Finding the biaxial strain in the (001) plane at which SiGe (zinc blende) reaches a target phonon-limited hole mobility at 300 K in the strained plane

At which biaxial strain in the (001) plane does the phonon-limited hole mobility at 300 K in the strained plane of SiGe (zinc blende) reach 2014.5 cm²/(V s), within 200.0 cm²/(V s)? Calculations with PBEsol in Quantum ESPRESSO 7.5 answer this. The mobility also draws on other calculations: HSE06 bands from VASP, and GGA electron–phonon couplings from Quantum ESPRESSO. Runs can only be done at -1.5, -1, -0.5 and 0 %. Nothing in between is available.

Starting at 0 %, the calculation returns 1289.8 cm²/(V s). Run 1 was at an end of the available range. The value was too low. The search continues on the one remaining side. Setting -1 % gives 3611.9 cm²/(V s). A straight line through the last two runs reaches the target at about -0.31 %. The nearest available setting is -0.5 %, which gives 2000.5 cm²/(V s). That is close enough to the target of 2014.5 cm²/(V s), so the search stops here after three runs.